Goal: a Debye temperature of 217.2 K, within 6.0 K, among 11 crystals that contain chlorine. One candidate per run, calculated with SevenNet-l3i5+D3(BJ) in SevenNet.

Each candidate is listed with its known mean atomic mass:

```
candidate            mean atomic mass (u)
LiBiSCl2 (Cmcm)                     63.78
KCdCClO3 (P-6m2)                    35.28
BaGaBCl2O3 (P6_3/m)                 42.09
ScBe2N2Cl (P-6m2)                   21.07
BaSr3Cl4F4 (I4mm)                   51.50
Cs3CdCl5 (I4/mcm)                   76.49
Rb3W2Cl9 (P6_3/mmc)                 67.37
Mg3Bi2S2Cl8 (C2/m)                  55.91
Hg3Sb2S2Cl8 (C2/m)                  79.53
Na3Ag2Cl5 (C2/m)                    46.20
Cd3Bi2S2Cl8 (C2/m)                  73.53
```

Within crystals that contain chlorine, candidates with a higher mean atomic mass have mostly shown a lower Debye temperature in earlier results, which directs the selection.

Run 1: Mg3Bi2S2Cl8, giving 192.5 K. This is too low, so the next candidate has a lower mean atomic mass: Na3Ag2Cl5, with 46.20 u. It gives 220.5 K. The search stops here, since this crystal matches 217.2 K.